At which strain along [0001] under uniaxial stress does the birefringence of RbLaS2 (R-3m) reach -0.267, within 0.001? Calculations with PBEsol in VASP answer this question. Calculations can only be run at -1.6, -0.8, 0, +0.8 and +1.6 %.

The first run, at 0 %, gives -0.273. This is below the target, and one run does not show which way to go, so a second run is made at −0.8 %. It gives -0.277. The last step went the wrong way, so the next run is at +0.8 %, on the other side. It gives -0.270. Drawing a straight line through the last two results puts the target near +1.49 %, so the next run is at +1.6 %. It gives -0.267. With this, the search is complete after four runs.